We determine at what strain along [001] under uniaxial stress the volume per atom of SiO2 (rutile) comes to 8.051 Å³ within a tolerance of 0.004 Å³. The calculations are carried out with PET-OMat-S in UPET 0.3.1. Within the present set of calculations, the setting can take only the values 0, +1, +2 and +3 %, and values in between are not accessible.

The first run, at +3 %, gives 8.134 Å³. As the current result is too high and stretching a crystal usually gives it more volume, the search continues on the side this indicates, with +2 %. That run gives 8.104 Å³. From a straight line through the last two points, the target should lie at about +0.2 %. The closest setting that can be used is 0 %, which yields 8.049 Å³. This lies within the tolerance around the target of 8.051 Å³, so the search ends here after three runs.

Below, the runs are listed one by one in the order in which they were made.

\begin{tabular}{lr}
\hline
strain (\%) & volume per atom (Å³) \\
\hline
3 & 8.134 \\
2 & 8.104 \\
0 & 8.049 \\
\hline
\end{tabular}